The volume per atom of In2Ag2Se3S (C2) as a function of strain along [100] under uniaxial stress

We want to find the strain along [100] under uniaxial stress at which the volume per atom of In2Ag2Se3S (C2) comes to 25.504 Å³, to within 0.007 Å³, and use LDA calculations in VASP for this purpose. We cannot choose the setting freely, because runs are possible only at -2.25, -1.5, -0.75 and 0 %.

Our first run is at 0 %. It gives 25.547 Å³. As stretching a crystal usually gives it more volume, and the present value is too high, the search moves towards −0.75 %. With this setting we obtain 25.507 Å³. This agrees with the target within the tolerance, which concludes the search.